A screen of crystals of space group P2_1/m for a given maximum zone-centre phonon frequency without LO shift

Target: a maximum zone-centre phonon frequency without LO shift of 506.83 cm⁻¹ ± 10.00 cm⁻¹, sought among 13 crystals of space group P2_1/m. Each candidate is a separate PET-OMat-S calculation in UPET.

The mean atomic mass of each candidate is already known and is listed below.

```
candidate   mean atomic mass (u)
Mn2CoNiP2                   48.2
NiPdSn2                    100.6
Al3CoNi2                    42.9
Co2NiIr                     92.2
ZrHfNiP                     89.8
Ni3Si2Ge                    50.8
NiPt3Si4                    94.5
Si2GeP4                     36.1
TiTaCo2Si2                  67.1
TlGeI3                     131.5
Sn3P2N2                     63.7
TiVCo2Si2                   45.5
TiNbCo2Si2                  52.5
```

The choice was guided by earlier results for crystals of space group P2_1/m: where the mean atomic mass is higher, the maximum zone-centre phonon frequency without LO shift is mostly lower.

TiTaCo2Si2 is calculated first and gives 432.78 cm⁻¹.

With the result too low, the next choice is TiNbCo2Si2, which has a lower mean atomic mass (52.5 u). The calculation gives 429.49 cm⁻¹.

TiNbCo2Si2 did not follow the expected tendency and moved away from the target, so mean atomic mass is only a partial guide. Further candidates follow. To bring the value up, a candidate with a lower mean atomic mass is needed. Al3CoNi2, whose mean atomic mass is 42.9 u, gives 358.36 cm⁻¹.

Against expectation, Al3CoNi2 took the result away from the target. Clearly more than mean atomic mass is involved. The search proceeds with the remaining candidates. With the result too low, the next choice is Si2GeP4, which has a lower mean atomic mass (36.1 u). The calculation gives 507.63 cm⁻¹.

This crystal is therefore the one sought, and the search ends here.